Using MACE-MPA-0 in MACE 0.3.16, we calculated the transverse speed of sound of one candidate at a time, looking among 14 crystals of three elements for a value of 3.9 km/s within 0.1 km/s. Earlier calculations had given the mean nearest-neighbour distance for every candidate. These values are collected in the following table.

<table>
<tr><th>candidate</th><th>mean nearest-neighbour distance (Å)</th></tr>
<tr><td>Ga4Sb3P (P-43m)</td><td>2.5135</td></tr>
<tr><td>WSiSn (Cmcm)</td><td>2.6871</td></tr>
<tr><td>HfAg5Sn2 (Pmm2)</td><td>2.9744</td></tr>
<tr><td>Fe3CoNi8 (C2/m)</td><td>2.4973</td></tr>
<tr><td>TaWSi2 (Pmc2_1)</td><td>2.4875</td></tr>
<tr><td>Mg2GeO4 (P-3m1)</td><td>1.8718</td></tr>
<tr><td>Zn3CdO4 (Cm)</td><td>2.0240</td></tr>
<tr><td>GeSn2S3 (P-3m1)</td><td>2.8379</td></tr>
<tr><td>SrPbO3 (cubic perovskite)</td><td>2.3209</td></tr>
<tr><td>Ag2ICl (R-3m)</td><td>2.9146</td></tr>
<tr><td>TaMo2N3 (R32)</td><td>2.1850</td></tr>
<tr><td>LiMg2Ag (Heusler)</td><td>2.8888</td></tr>
<tr><td>CrMo2N3 (P-3m1)</td><td>2.1164</td></tr>
<tr><td>ZrTiGe (P-62m)</td><td>2.6897</td></tr>
</table>

Earlier data on crystals of three elements showed a larger mean nearest-neighbour distance mostly paired with a lower transverse speed of sound. The next candidate was chosen with this in mind.

The first candidate was HfAg5Sn2, whose transverse speed of sound came out as 1.3 km/s. Since the value was below the target, the search moved to a smaller mean nearest-neighbour distance with CrMo2N3, at 2.1164 Å, which gave 4.8 km/s. Drawing a straight line through the last two results, we estimated that the target lay at a mean nearest-neighbour distance of about 2.3370 Å. The closest remaining candidate was SrPbO3 (2.3209 Å), which gave 2.8 km/s. The linear estimate from the last two runs was a mean nearest-neighbour distance of about 2.2084 Å. Among the crystals left, TaMo2N3, at 2.1850 Å, was nearest, and its calculation gave 3.9 km/s. This crystal fell within the tolerance, so the search was complete after four runs.